Finding the biaxial strain in the (0001) plane that gives SiO2 (P6_222) the in-plane stress we want

For SiO2 (P6_222), we look for the biaxial strain in the (0001) plane that brings the in-plane stress to 0.67 GPa, within 0.10 GPa. Each run uses PET-OMat-S in UPET 0.3.1. We can only run calculations at -1, -0.5, +0.5 and +1 %, so those are the settings we have to work with.

We begin with -0.5 %, which gives -0.73 GPa. Right now we are too low. Here the physics helps: more stretching needs more tensile stress. That points us to +1 %, which gives 1.49 GPa.

We take a linear estimate through the last two runs: about +0.45 %. The nearest available setting, +0.5 %, gives 0.74 GPa. Close enough: the result sits within the tolerance, so the search ends here.